Adjusting the distance to the site's neighbours of Zn2BeS3 (P3m1) by share of Zn replaced by In

At which share of Zn replaced by In does Zn2BeS3 (P3m1) have a distance to the site's neighbours of 2.46 Å, within 0.01 Å? Calculations with PET-OMat-S in UPET 0.3.1 provide the answer. Runs exist for 0, 5.56, 12.5 and 25 % and for no other settings, so the question has to be answered on this grid.

At 0 %, the starting point, the result is 2.33 Å. Since the first run, made at the end of the range, gave a value that was too low, every setting that could raise it lies on the same side. We take 12.5 % next and find 2.48 Å. The runs at 0 % and 12.5 % fall on either side of the target, so we try 5.56 % between them. This yields 2.45 Å. This agrees with the target within the tolerance, which concludes the search. An interpolation between the runs suggests that the value would be exactly 2.46 Å at about 7.87 %.